# Control of the biaxial strain in the (001) plane to set the mean nearest-neighbour distance of GaP (zinc blende)

The target is a mean nearest-neighbour distance of 2.351 Å ± 0.002 Å for GaP (zinc blende). The biaxial strain in the (001) plane is varied and each setting is evaluated with PBE+D3(BJ) in SIESTA. Calculations are available only at the following settings: -2.4, -1.2, 0, +1.2 and +2.4 %.

Starting at 0 %, the calculation returns 2.372 Å. It is known that stretching a crystal usually moves its atoms apart. As the value so far is too high, the search moves to -1.2 %, which gives 2.361 Å. A linear fit to the two most recent results places the target near -2.3 %. At -2.4 %, the nearest setting available, the result is 2.351 Å. This lies within the tolerance, and the search ends.